### The strain along [1-100] under uniaxial stress at which K2Sn2SbAs (P3m1) reaches a given minimum direct gap

At what strain along [1-100] under uniaxial stress does the minimum direct gap of K2Sn2SbAs (P3m1) come to 0.399 eV, within 0.005 eV? This is answered by calculations with PBE, carried out in VASP 6.6.1. The settings covered by the runs are -2, -1, 0, +1 and +2 %. No other settings can be checked with this data.

At -1 %, the first calculation gives 0.359 eV. The value is below the target, and a single run does not show the direction to take. A second run at -2 % gives 0.255 eV.

Going in that direction made the result worse, so the run at 0 %, on the other side, comes next and gives 0.397 eV. This meets the target of 0.399 eV within the tolerance. The search took three runs in total.